### A crystal with the wanted volume per atom among crystals that contain beryllium

To find which of 12 crystals that contain beryllium reaches a volume per atom of 24.700 Å³ (within 0.600 Å³), I calculated candidates one after the other using PBEsol in VASP 6.6.1.

Each candidate's mean atomic mass was known in advance:

| candidate | mean atomic mass (u) |
|---|---|
| ZnBe3Te4 (P-43m) | 75.4 |
| BeCd3Se4 (P-43m) | 82.8 |
| TaBe12 (I4/mmm) | 22.2 |
| Be2Ru (P6_3/mmc) | 39.7 |
| BeCuS2 (P-4m2) | 34.2 |
| VBeFe2 (Heusler) | 42.9 |
| Mg3ZnBe2Cd2S8 (P2) | 39.9 |
| LiBeP (P4/nmm) | 15.6 |
| CaBe2P2 (P-3m1) | 24.0 |
| ZnBePb2As4 (P1) | 98.6 |
| Be3CdO4 (Pm) | 25.4 |
| Be4SO3 (Imma) | 14.5 |

To choose, I relied on what earlier results show for crystals that contain beryllium: where the mean atomic mass is higher, the volume per atom is mostly larger too.

Be4SO3 came first and gave 8.929 Å³.

The value was below the target. Going to a higher mean atomic mass meant BeCd3Se4, at 82.8 u, which gave 24.923 Å³.

So the answer is BeCd3Se4, at 24.923 Å³. It took two runs.